We search 8 crystals of space group Amm2 for a minimum direct gap of 2.8 eV, within 0.1 eV, calculating one candidate at a time with PBEsol in VASP. For reference, the table lists the formation energy of each candidate, taken from earlier calculations.

```
candidate   formation energy (eV/atom)
Zn7CdO8                          −1.41
SrTi3Pb2O9                       −2.70
NbAlPb2O6                        −2.25
NbInPb2O6                        −1.87
NbGaPb2O6                        −1.96
GaInB2N4                         −0.35
Zn3HgTe4                         −0.32
KYTi2O6                          −3.12
```

Among crystals of space group Amm2, a higher formation energy has mostly gone together with a smaller minimum direct gap in earlier results. This trend, which we apply only within crystals of space group Amm2, guides our choice. The search starts with SrTi3Pb2O9, for which the result is 2.3 eV. That is too low, so the next candidate should have a lower formation energy: KYTi2O6, with −3.12 eV/atom, which gives 2.7 eV. This crystal satisfies the target of 2.8 eV, which ends the search.